Search among crystals of space group Cc for a given band gap

Task: among 10 crystals of space group Cc, find one with a band gap of 0.68 eV (tolerance 0.08 eV). Method: PBE+D3(BJ), in VASP, one candidate per run. The geometries used here come from a relaxation with PBE. The mean atomic mass of each candidate is already known:

```
candidate     mean atomic mass (u)
SbPO5                         33.2
SiO2                          20.0
AlAgSeS                       61.5
BiPO5                         45.7
Cs3La3Si2I4                  114.9
Ga3P2N                        47.5
Ga3AsP2                       57.7
Ga2Se3                        75.3
Cs3La3Si2Br4                  99.3
AsPO5                         26.6
```

Trend for crystals of space group Cc from earlier results: higher mean atomic mass, mostly smaller band gap. The candidates are chosen accordingly.

Starting with Ga2Se3, the band gap comes out as 1.00 eV.

Since the last result is too high, the next candidate has a higher mean atomic mass: Cs3La3Si2Br4, at 99.3 u, giving 0.70 eV.

The result matches the target 0.68 eV, so this is the crystal looked for. The search stops after two runs.